Task: find the biaxial strain in the (0001) plane at which Cs2ClF (R-3m) has a mean nearest-neighbour distance of 3.133 Å, give or take 0.002 Å. Each run uses PBEsol in Quantum ESPRESSO. Only a fixed set of settings is allowed: -1.2, 0, +1.2 and +2.4 %.

The first run is at 0 %. It gives 3.121 Å.
So far the value is too low. Since stretching a crystal usually moves its atoms apart, the search moves to +1.2 %. The result is 3.134 Å.
That lies within the tolerance. The search is complete after two runs.
For a more precise answer, interpolate between the runs. Exactly 3.133 Å corresponds to about +1.11 %.